It is to be determined at which biaxial strain in its plane the minimum direct gap of SnPbO2 (single layer) is 4.641 eV, with a tolerance of 0.020 eV. GLLB-SC calculations in GPAW are used for this. Relaxation of the crystal structures was carried out earlier with PBE. The runs are limited to 0, +0.8, +1.6 and +3.2 %, and no other settings can be calculated.

A first run was made at 0 %, giving 4.759 eV.

Since the first run, at an extreme setting, gave a value that was too high, the settings on one side only are left. The next run is made with +1.6 %, giving 4.646 eV.

The result lies within the tolerance of the target, and no further runs are made. In total, two runs were required.